### Adjustment of strain along [001] under uniaxial stress to reach the required volume per atom of Co2NiSn2S2 (C2/m)

The objective was a volume per atom of 15.25 Å³ (tolerance 0.01 Å³) for Co2NiSn2S2 (C2/m), adjusted through the strain along [001] under uniaxial stress. Runs were done in VASP with PBEsol. Only the settings -1, 0, +1 and +2 % were available for runs.

The starting point was 0 %. The result was 15.18 Å³. It was known that stretching a crystal usually gives it more volume. As the current value was too low, the search moved to +2 %, which gave 15.33 Å³. A straight-line estimate through the last two results gave roughly +0.9 %. Rounded to the nearest available setting, +1 %, this yielded 15.25 Å³. The result met the target of 15.25 Å³ within the tolerance, so no further runs were made.